For SnO2 (rutile), the biaxial strain in the (001) plane giving a band gap of 1.177 eV within 0.010 eV is sought by calculation (PBE, FLEUR MaX-R8.1). Structures: relaxed with r2SCAN before these calculations. Available settings for the runs: -1.6, -0.8, 0, +0.8 and +1.6 %. No other values can be run.

Starting at +1.6 %, the result is 0.956 eV. The starting setting was the end of the available range, and its value was too low. The search can move in one direction only. Next: +0.8 %, giving 1.023 eV. Straight-line estimate: -1.04 %. Next run at the nearest available setting, -0.8 %. Result 1.173 eV. That meets the target 1.177 eV within tolerance. Search stopped after three runs.